Screening crystals of space group Cm that contain phosphorus for a target estimated Vickers hardness

The search covers 8 crystals of space group Cm that contain phosphorus, looking for one with an estimated Vickers hardness of 6.4 GPa, within 0.1 GPa. Each candidate is calculated separately with PET-OMat-S in UPET 0.3.1.

Each candidate's formation energy has been calculated before. The values are as follows.

```
candidate    formation energy (eV/atom)
Ga5InAs5P                        −0.316
Al3Ga2As3P2                      −0.460
Al5Sb2As2P                       −0.345
Ga4SbAs2P                        −0.273
Al2Ga3Sb4P                       −0.180
In4As2PN                         −0.055
Al3Ga3As4P2                      −0.440
Al2Ga3Sb3P2                      −0.252
```

Earlier results for crystals of space group Cm that contain phosphorus show that those with a higher formation energy mostly have a lower estimated Vickers hardness. This guides the choice of the next candidate.

1. The first candidate is Al2Ga3Sb3P2, with an estimated Vickers hardness of 5.1 GPa.
2. That is too low, so the next candidate should have a lower formation energy: Al3Ga2As3P2, at −0.460 eV/atom. It gives 6.3 GPa.

This is the crystal the search was looking for, found after two runs.